The question is which biaxial strain in the (10-10) plane brings the density of In2Cu2Au (P3m1) to 10.30 g/cm³ within 0.02 g/cm³. I calculate this with PET-OMAD-S in UPET. My calculations cover -2, -1, 0, +1 and +2 % and nothing else.

I start at -2 %, which gives 10.67 g/cm³. So far the result is too high, and stretching a crystal usually lowers its density. I therefore tried -1 % next and got 10.59 g/cm³. From a straight line through the last two points, the target should lie at about +2.6 %. The closest setting I can use is +2 %, and it gives 10.29 g/cm³. With this, the search is done. The result is within the tolerance, and it took three runs.